Which biaxial strain in the (10-10) plane gives InSe (R3m) the wanted band gap

Target: a band gap of 1.625 eV, within 0.004 eV, for InSe (R3m). Setting varied: biaxial strain in the (10-10) plane. Method: TASK in GPAW 26.7.0. Before these calculations, all structures had been relaxed with HSE06+D3. The accessible settings are limited to -2.4, -1.2, 0, +1.2 and +2.4 %.

Starting at 0 %, the value is 1.602 eV. The value lies below the target. With one point the direction is unknown, so a second run follows at +1.2 %, giving 1.623 eV. That result meets the target of 1.625 eV within the tolerance. The search stops after two runs.